At which biaxial strain in the (001) plane does the strain normal to the plane of Ba2MgWO6 (Fm-3m) reach 1.391 %, within 0.100 %? I answer this question with calculations using PBEsol in GPAW. The available data are limited to the settings -1.6, -0.8, +0.8 and +1.6 %.

At +0.8 %, the starting point, the result is −0.637 %. The search has so far produced a value that is too low. As a crystal that is stretched in a plane usually gets thinner across it, the setting to try next is −1.6 %. Its result is 1.404 %. That is close enough to 1.391 %, and the search is complete.